The electron affinity of sheets that contain selenium and the choice of a suitable crystal

From 10 sheets that contain selenium, a crystal is to be identified whose electron affinity is 3.69 eV, within 0.04 eV. The electron affinity is obtained one candidate at a time from PBE0@PBE calculations in GPAW 26.7.0. All calculations use crystal structures that had previously been relaxed with PBE+D3(BJ). Earlier calculations give the following values of band gap for the candidates.

```
candidate	form	band gap (eV)
Bi4Se3S3	single layer	2.2
SnSeS	single layer	2.3
WSe2	2 layers	2.4
ZrHf3Se4S4	single layer	2.2
InSe	4 layers	2.5
Hf2Se3S	2 layers	1.9
CdSbSe3	single layer	2.3
Sb2Se3	parallel, Se over Sb	1.0
Zr2Se3S	single layer	2.0
Bi2Se3	2 layers	1.4
```

Among sheets that contain selenium, the electron affinity has in earlier results mostly fallen as the band gap rises, and the search is guided accordingly.

The search begins with Bi2Se3. Its electron affinity is calculated to be 4.70 eV. Since the value is too high, a candidate with a larger band gap is chosen, namely SnSeS (2.3 eV). The calculation gives 4.67 eV. As the value exceeds the target, the next candidate should have a larger band gap. This is InSe, at 2.5 eV, which gives 3.68 eV. This crystal therefore satisfies the condition, and the search ends after three runs.